This section determines the biaxial strain in the (100) plane for which AlWMo2 (P2/m) has a density of 10.55 g/cm³, with a tolerance of 0.02 g/cm³. The calculations were done with GPAW at the r2SCAN level. Permitted settings for the runs: -1.6, -0.8, 0, +0.8 and +1.6 %.

Run 1 at 0 % gives 10.77 g/cm³. Stretching a crystal usually lowers its density, and the value so far is too high. The next run accordingly uses +0.8 % and yields 10.66 g/cm³. A straight line through the last two points meets the target at about +1.60 %, so the next run is at +1.6 %, the nearest available setting. It gives 10.55 g/cm³. The result is within the tolerance, so no further runs are needed. Total: three runs.